It is to be found which of 12 crystals of space group Cm reaches an effective electron mass of 0.67 mₑ to within 0.03 mₑ. For this, PBEsol calculations in VASP 6.6.1 are run on one candidate at a time.

Values of band gap from earlier calculations are given below for each candidate.

```
candidate,band gap (eV)
Zn3Cd3SeS5,1.2
Mg6Se5S,2.6
Cs2RbKS6,1.4
ScGaB2N4,2.0
ScInBN3,1.7
CaMg2CdS4,2.5
HfCd2SiO6,1.9
GaIn4BN6,0.6
LaAl2Bi5O12,2.5
Lu2TaAsO8,2.8
Ga4InBN6,1.4
YInN2,1.2
```

In choosing candidates, use is made of earlier results for crystals of space group Cm, in which a larger effective electron mass was mostly found where the band gap was larger. A first calculation was made for Lu2TaAsO8, giving 1.60 mₑ. Since the result was too high, Cs2RbKS6 was chosen next for its smaller band gap of 1.4 eV. A value of 0.68 mₑ was obtained. Since this crystal meets the target, it is taken as the result of the search, which required two runs.